### Selecting among crystals of space group Pm by formation energy

The search covers 11 crystals of space group Pm and stops at one whose formation energy is -1.1151 eV/atom, within 0.0300 eV/atom. Calculations use r2SCAN+D3(BJ) in GPAW, one candidate per run.

For all candidates, the mean atomic mass is known beforehand:

```
candidate,mean atomic mass (u)
GaIn3S4,67.8
W2Mo2TeSe4S3,91.6
Hf2TeSeS2,104.6
W3MoTe6S2,123.1
GaIn3Te4,115.6
GaIn3Se4,91.3
Nb2W2SeS7,71.4
NbW3Se3S5,86.8
InBi2SbTe6,142.0
Sb4Te2SeS3,91.7
YTaSe6,93.0
```

In crystals of space group Pm, the formation energy is mostly higher when the mean atomic mass is higher, as earlier results show. The search uses this trend to pick candidates. The search starts with Sb4Te2SeS3, which gives -0.2546 eV/atom. The result is too high, so the next candidate has a lower mean atomic mass: Nb2W2SeS7, with 71.4 u. It gives -1.0993 eV/atom. This crystal meets the target of -1.1151 eV/atom, found after two runs.